At which biaxial strain in its plane does the electron affinity of B2PN (single layer) come to 3.07 eV, within 0.02 eV? We answered this with PBEsol calculations in Quantum ESPRESSO. Only -3, -1.5, 0, +1.5 and +3 % are available as settings for the runs.

Starting at 0 %, we obtain 3.24 eV. The value exceeds the target. A second run at -3 % gives 3.07 eV. This meets the target within the tolerance. The search required two runs.